### Searching crystals that contain aluminium for a wanted density

The aim here is to find, among 12 crystals that contain aluminium, one with a density of 6.64 g/cm³ to within 0.30 g/cm³. Each candidate is calculated in turn using MACE-MPA-0 in MACE. For guidance, the table below gives the known mean atomic mass of every candidate.

```
candidate,mean atomic mass (u)
Al2In2Sb3N (Cmm2),82.86
AlPt (P4/mmm),111.03
La5AlO9 (R3),57.70
AlRu2Mo (Heusler),81.27
TaNbAl6 (C2),54.47
TaAlPt2 (P4/mmm),149.52
Al4Ru3 (Cm),58.73
AlB3As4 (P-43m),44.89
AlInCo4Ru2 (R-3m),72.46
Al3Ga2Sb4As (Imm2),78.24
Al5In2BN8 (P3m1),30.46
Ti2AlN3 (P6_3mc),27.46
```

Looking at earlier results for crystals that contain aluminium, a higher mean atomic mass usually comes with a higher density. The search makes use of this.

1. First up is TaAlPt2, which gives 16.28 g/cm³.
2. The last result is too high, which points to a crystal with a lower mean atomic mass. For Al4Ru3, with 58.73 u, we get 6.67 g/cm³.

It therefore matches the target of 6.64 g/cm³, and the search is complete.